### Electron affinity of HfO2 (P4_2/nmc) as a function of thickness of a film with (100) faces

We search for the thickness of a film with (100) faces that brings the electron affinity of HfO2 (P4_2/nmc) to 2.351 eV ± 0.010 eV, using PBE+rVV10L in VASP. The crystal structures had been relaxed with PBE before these calculations. The accessible settings are limited to 3.6, 5.4, 7.2 and 9 Å.

We start at 5.4 Å and obtain 2.330 eV.

This is too low, and one run does not show which way to go. A second run at 9 Å gives 2.063 eV.

Since the value moved away from the target, the search turns to the other side, at 3.6 Å, which gives 2.354 eV.

This is within the tolerance, so the search ends after three runs.